**Finding the wanted ionisation energy among films with (110) faces**

This exercise looks for an ionisation energy of 5.3 eV, within 0.1 eV, among 14 films with (110) faces. Candidates are run one after the other with r2SCAN in VASP. The crystal structures were relaxed with PBE before these calculations.

For each candidate the band gap is already known from previous calculations, as shown below.

```
candidate       crystal structure                     film  band gap (eV)
Si4SeO7(110)                    –  12 Å, Se at the surface          3.125
K2SiHF5(110)                    –   12 Å, H at the surface          5.649
MgCdO2(110)                P4/mmm                   11.5 Å          0.893
LiPN2(110)                  I-42d                    9.7 Å          3.347
BaSe(110)               rock salt                   14.1 Å          2.083
Rb2BrCl(110)               P4/mmm                   11.6 Å          4.649
Mg4SnPb(110)                    –  10 Å, Sn at the surface          0.326
Mg2Pb(110)           antifluorite                    4.9 Å          0.489
GaN(110)              zinc blende                    4.8 Å          1.487
Cd5Te3Se2(110)                  –  12 Å, Se at the surface          1.369
CsRbClF(110)                 P4mm                    9.5 Å          5.219
InSb(110)             zinc blende                    9.4 Å          0.951
Si5Te2S8(110)                   –  10 Å, Te at the surface          1.883
HfGeTe4(110)               Cmc2_1                   11.5 Å          0.623
```

Earlier results for films with (110) faces show that those with a larger band gap mostly have a higher ionisation energy. This guides the choice of the next candidate.

For MgCdO2(110), the first candidate, the calculation gives 4.3 eV.

We need a higher value and therefore a larger band gap. The next candidate, Si4SeO7(110) (3.125 eV), yields 6.9 eV.

A straight line through the last two results puts the target at a band gap of about 1.751 eV. Of those left, Si5Te2S8(110) comes nearest (1.883 eV), and it gives 6.0 eV.

The last two results, joined by a straight line, point to a band gap near 0.917 eV. Running InSb(110), whose band gap of 0.951 eV is the nearest among those left, gives 4.8 eV.

Drawing a straight line through the last two results gives a band gap of about 1.339 eV for the target. Next, then, is Cd5Te3Se2(110) (1.369 eV), with 5.7 eV.

The earlier results narrow the wanted band gap to the range from 0.951 eV to 1.369 eV. None of the candidates not yet computed lies inside it, so the search stops here. The result closest to 5.3 eV was that of Cd5Te3Se2(110), 5.7 eV.